The task is to find one of 11 films that contain germanium whose ionisation energy is 5.1 eV, within 0.1 eV. The ionisation energy is obtained from calculations with r2SCAN in the unnamed code, made for a single candidate at a time. The mean nearest-neighbour distance of each candidate is already known from earlier calculations and is listed in the following table.

| candidate | crystal structure | film | mean nearest-neighbour distance (Å) |
|---|---|---|---|
| Sc2Ge2Te4Se(010) | Cm | 11.5 Å | 2.71 |
| GeSn4Te5(100) | I4 | 9.8 Å | 2.88 |
| CuGeAsSe(11-20) | R3m | 7.9 Å | 2.37 |
| Ge2BiSbTe5(010) | Cm | 9.1 Å | 2.78 |
| CdGeAs2(110) | I-42d | 4.2 Å | 2.41 |
| ZrGeO4(100) | C2/m | 11.2 Å | 1.85 |
| GeSnO4(001) | P2_1/c | 5.1 Å | 1.85 |
| Ag2GeO3(100) | Pmmn | 9.1 Å | 1.89 |
| HfGeO4(001) | I4_1/a | 5.3 Å | 1.83 |
| GeSn4Te4Se(11-20) | R3m | 8.7 Å | 2.85 |
| La3ScGe3(11-20) | P-6m2 | 9.4 Å | 2.85 |

Earlier results for films that contain germanium show that those with a larger mean nearest-neighbour distance mostly have a lower ionisation energy. This guides the choice among the candidates.

The first candidate is HfGeO4(001), whose ionisation energy comes out as 7.7 eV.

Being too high, this points towards a larger mean nearest-neighbour distance. The candidate Sc2Ge2Te4Se(010), with a mean nearest-neighbour distance of 2.71 Å, gives 5.1 eV.

That agrees with 5.1 eV within the tolerance, so this crystal is the one we were looking for.